# Finding the thickness of a film with (110) faces that gives GaAlN2 (P4/mmm) a chosen mean nearest-neighbour distance

We want the thickness of a film with (110) faces that brings the mean nearest-neighbour distance of GaAlN2 (P4/mmm) to 2.041 Å. A deviation of up to 0.001 Å is accepted. The runs use PBEsol, in Quantum ESPRESSO 7.5. Bear in mind that the runs are limited to 4.1, 6.2, 8.3 and 10.4 Å.

A first calculation at 8.3 Å gives 2.043 Å. The value is above the target. To find out which way to move, we add a run at 6.2 Å. This gives 2.041 Å. That is close enough to 2.041 Å. The search stops after two runs.